### Locating a target value of electron affinity among single layers that contain oxygen

Which of 9 single layers that contain oxygen has an electron affinity of 3.68 eV within 0.20 eV? To answer this, candidates were calculated one after another using r2SCAN+rVV10 as implemented in VASP 6.6.1. The structures employed here were taken from earlier relaxations performed with rev-vdW-DF2. Earlier calculations provide the band gap for every candidate. These values are collected in the following table.

| candidate | band gap (eV) |
|---|---|
| NiH2O2 | 1.8 |
| SnPbO2 | 2.9 |
| VClO | 0.2 |
| SnO | 3.3 |
| MoO3 | 2.0 |
| HfSnO3 | 4.0 |
| GePbO2 | 2.7 |
| NiPtO4 | 0.7 |
| CrClO | 1.5 |

The choice of the next candidate draws on earlier results for single layers that contain oxygen, in which a larger band gap was mostly accompanied by a smaller electron affinity.

The first candidate is NiPtO4, for which the electron affinity comes out at 7.01 eV. As the result exceeds the target, we turned to SnPbO2, whose band gap is larger (2.9 eV). The calculated value is 2.00 eV. The last two results, connected by a straight line, point to a band gap of around 2.2 eV. Of those remaining, MoO3 lies nearest at 2.0 eV and yields 6.89 eV. Joining the last two points by a straight line suggests a band gap of roughly 2.6 eV. We therefore calculated GePbO2 (2.7 eV), the closest of those left, obtaining 2.17 eV. After four runs, the search was stopped without a match. On the basis of the results obtained and the rule used to guide the search, the crystal sought should have a band gap between 2.0 eV and 2.7 eV, but none of the untried candidates falls within this range. The closest value found was that of GePbO2, at 2.17 eV.